At which pressure does the volume per atom of CuPd (CsCl type) reach 12.88 Å³, within 0.05 Å³? I answered this with r2SCAN calculations in VASP 6.6.1. The only settings available for runs are 0, 4, 8, 12 and 16 GPa.

The first run, at 8 GPa, gives 12.75 Å³. The result so far is too low. Since pressure lowers the volume per atom, I moved to 4 GPa, which gives 13.00 Å³. No available setting hits the target. The results for 4 GPa and 8 GPa bracket 12.88 Å³, yet both miss the tolerance. I note 4 GPa as the closest, at 13.00 Å³, and a linear interpolation puts the target at roughly 5.9 GPa.